Among 11 crystals that contain zinc, one with a minimum direct gap of 1.85 eV is sought. The tolerance is 0.10 eV. Candidates are calculated one after the other with PBEsol in Quantum ESPRESSO 7.5. Earlier calculations supply the volume per atom. The table gives it for every candidate.

| candidate | structure | volume per atom (Å³) |
|---|---|---|
| SrZnO2 | Pnma | 13.5 |
| Zn6Te5Se | P3m1 | 27.0 |
| NaZnHF2 | Pmmm | 11.0 |
| ZnBeHgTe3 | P3m1 | 28.1 |
| Mg5ZnO6 | P31m | 11.9 |
| V2ZnO6 | C2/m | 10.8 |
| ZnCd2HgS4 | P-4m2 | 23.4 |
| HfZnAu2S4 | I-42m | 21.7 |
| Mg5ZnSe6 | Cmmm | 19.9 |
| MgZn3Te4 | P-43m | 29.3 |
| ZnBe3O4 | I-42m | 7.9 |

Earlier results cover crystals that contain zinc. In them, a smaller minimum direct gap usually accompanies a larger volume per atom. That trend guides which candidate comes next.

1. The opening candidate is ZnBeHgTe3, with a result of 0.47 eV.
2. The result is below the target. So a crystal with a smaller volume per atom comes next: Mg5ZnSe6, at 19.9 Å³. It yields 0.79 eV.
3. Too low. The next pick is SrZnO2, whose volume per atom is smaller, at 13.5 Å³. The result is 2.22 eV.

In total, three runs were made. None produced the wanted crystal. Judging by the results and the guiding rule, the volume per atom sought lies between 13.5 Å³ and 19.9 Å³. No remaining candidate has a volume per atom in that span. The closest value, 2.22 eV, belongs to SrZnO2.